For Hf3Ti2Nb2C7 (Imm2), I searched for the pressure that gives a volume per atom of 10.662 Å³ within 0.060 Å³, using PBEsol in VASP 6.6.1. There are no runs outside 0, 5, 10 and 20 GPa, so intermediate settings cannot be checked.

At 0 GPa the result is 11.211 Å³. The value so far is too high. Since pressure lowers the volume per atom, the next setting to try is 10 GPa, which gives 10.837 Å³. Right direction, too short. Going further, to 20 GPa, gives 10.517 Å³. Result: no match. The neighbouring settings 10 GPa and 20 GPa straddle 10.662 Å³, and neither is within the tolerance. 20 GPa is nearest, at 10.517 Å³, and a linear estimate between them places the target at about 15.5 GPa.